Here we search for the biaxial strain in the (001) plane at which the volume per atom of SnCO4 (I-4) equals 12.968 Å³ to within 0.010 Å³, using PBE in VASP 6.6.1. The settings we can compute are limited to -2.4, -1.2, 0, +1.2 and +2.4 %.

The first run, at 0 %, gives 13.139 Å³. With the value too high at this point, the physics helps: stretching a crystal usually gives it more volume. Following that, the next setting is -1.2 %, which gave 13.062 Å³. Following a straight line through the last two runs, the target falls at about -2.7 %. So the next run is at -2.4 %, the nearest available setting, giving 12.970 Å³. That is inside the tolerance for a target of 12.968 Å³, so we stop after three runs.